## Searching over pressure for a target volume per atom in Sr2ZrPbO6 (P4/mmm)

I looked for the pressure at which Sr2ZrPbO6 (P4/mmm) has a volume per atom of 14.279 Å³, allowing 0.020 Å³ either way, and used PBEsol in VASP 6.6.1 for every run. The settings are limited to 0, 1.5, 3 and 4.5 GPa, so any run has to use one of them.

My first run was at 4.5 GPa. It gave 14.159 Å³. The current value is too low. Pressure lowers the volume per atom, so I chose 1.5 GPa as the next setting. It gave 14.430 Å³. A straight line through the last two runs reaches the target at about 3.2 GPa. The nearest setting available is 3 GPa, and it gave 14.291 Å³. Since this lies within the tolerance, no further runs were needed. The search took three runs in total.